Among 10 crystals of space group P3m1, I look for one whose Debye temperature is 414.21 K within 10.00 K. Each candidate gets its own PET-OMat-S calculation in UPET 0.3.1.

For each candidate, the mean nearest-neighbour distance from earlier calculations is:

| candidate | mean nearest-neighbour distance (Å) |
|---|---|
| Si12Sn3C | 2.27 |
| NiAg2Sn | 2.69 |
| Co2AgRh | 2.52 |
| Fe2Co7Pd | 2.47 |
| NiAuSn2 | 2.64 |
| NiAuSnBi | 2.68 |
| ScGaInN3 | 2.23 |
| Al3AsP2 | 2.40 |
| Al3SbAs2 | 2.52 |
| Si4GeSn | 2.41 |

In earlier results for crystals of space group P3m1, the Debye temperature mostly went down when the mean nearest-neighbour distance went up. This guides the search.

1. The first candidate is NiAuSn2, with a Debye temperature of 210.58 K.
2. That is too low, so I take a crystal with a smaller mean nearest-neighbour distance next: Al3AsP2, whose mean nearest-neighbour distance is 2.40 Å. It gives 474.07 K.
3. From the last two results, a linear estimate puts the target at a mean nearest-neighbour distance of about 2.45 Å. Among the remaining crystals, Fe2Co7Pd is closest with 2.47 Å. It gives 357.78 K.
4. Drawing a straight line through the last two points, I expect the target near a mean nearest-neighbour distance of 2.44 Å. I take Si4GeSn, at 2.41 Å the nearest one left, and get 409.49 K.

This crystal meets the target, and I end the search.